I looked for a crystal among 10 crystals of three elements whose formation energy is -2.37 eV/atom to within 0.10 eV/atom, computing one at a time with PBE+U in VASP 6.6.1. The mean atomic mass is already known for each candidate:

```
candidate	mean atomic mass (u)
GdPtGe3 (Cmmm)	114
ZnNi7O8 (Amm2)	38
Li2V6O13 (C2/m)	25
K3Cr2F9 (P6_3/mmc)	28
GdHgPt (Pnma)	184
CdFe6O8 (I4/m)	38
EuAl2Sb4 (Pnma)	99
LaMn2F8 (I-42m)	36
Ni3PF12 (Im-3m)	27
SrNi4O7 (C2/c)	36
```

For crystals of three elements, previous calculations show mean atomic mass and formation energy mostly rising together: a higher mean atomic mass, a higher formation energy. The choice follows from that. First up: GdHgPt, giving -0.80 eV/atom. Too high. A lower mean atomic mass should help, so GdPtGe3 (114 u) comes next and yields -0.61 eV/atom. GdPtGe3 breaks the rule of thumb and moves away from the target. The mean atomic mass isn't everything. Since the value is too high, the next candidate is Ni3PF12, whose mean atomic mass is lower (27 u). Result: -2.38 eV/atom. -2.38 eV/atom for Ni3PF12 is close enough to -2.37 eV/atom. That took three runs.